**Crystals that contain hafnium: screening by band gap**

Among 13 crystals that contain hafnium, the one with a band gap of 4.3 eV, within 0.2 eV, is sought. Candidates are calculated one after another with r2SCAN+rVV10, using VASP. The mean nearest-neighbour distance of each candidate, known from earlier calculations, is listed in the following table.

| candidate | structure | mean nearest-neighbour distance (Å) |
|---|---|---|
| HfBrN | R-3m | 2.37 |
| HfPb | CsCl type | 3.10 |
| HfSiC2 | P6_3mc | 1.96 |
| ZrHfSe2S2 | P-3m1 | 2.62 |
| HfBr4 | P-43m | 2.44 |
| HfPbO3 | R3m | 2.11 |
| HfTaSe3S | P3m1 | 2.60 |
| HfAu2 | I4/mmm | 2.89 |
| HfNbC2 | P4/mmm | 2.27 |
| Hf2Se3S | P3m1 | 2.62 |
| HfMo5CN5 | P3m1 | 2.18 |
| ZrHfGe2O8 | P422 | 1.85 |
| HfSiSe | P4/nmm | 2.67 |

Earlier results for crystals that contain hafnium show that a larger mean nearest-neighbour distance mostly goes with a smaller band gap. This tendency guided the choice of candidates. The first calculation, for HfAu2, yields a band gap of 0.0 eV. Since the result is too low, HfSiC2 is chosen next for its smaller mean nearest-neighbour distance of 1.96 Å. Its calculated value is 1.3 eV. To raise the result, a candidate with a smaller mean nearest-neighbour distance is selected: ZrHfGe2O8 (1.85 Å), giving 4.2 eV. As the result lies within the tolerance, the search ended with this crystal.